At what pressure is the density of Ag4Bi (Ccce) equal to 9.68 g/cm³, within 0.01 g/cm³? We settle this with PW91 calculations in SIESTA 5.4.2. Calculations can be done at 0, 0.5, 1 and 1.5 GPa and at no other settings.

The first run, at 0 GPa, gives 9.61 g/cm³. The current value is too low. From physics, pressure raises the density, so the search moves on to 1 GPa. The result is 9.74 g/cm³.

From a linear estimate, the target should lie near 0.54 GPa. The closest setting available is 0.5 GPa, giving 9.68 g/cm³. This is within the tolerance, and no further runs are needed.